The task: find the biaxial strain in the (0001) plane at which the minimum direct gap of SnC (P6_3mc) comes to 0.53 eV, within 0.02 eV. The runs use PBEsol in GPAW 26.7.0. For this search, the available settings are 0, +1, +2 and +3 %. Values in between cannot be calculated.

First try: 0 %. This gives 0.89 eV. At the end of the range, the first run gave a value that is too high. That leaves settings on one side only. Next is +1 %, which gives 0.81 eV. Closer, but not there. A run further on, at +2 %, gives 0.67 eV. By a straight line through the last two points, the target lies at about +3.0 %. The run at +3 %, the nearest setting, gives 0.53 eV. Close enough. The target of 0.53 eV is reached, and the search ends after four runs.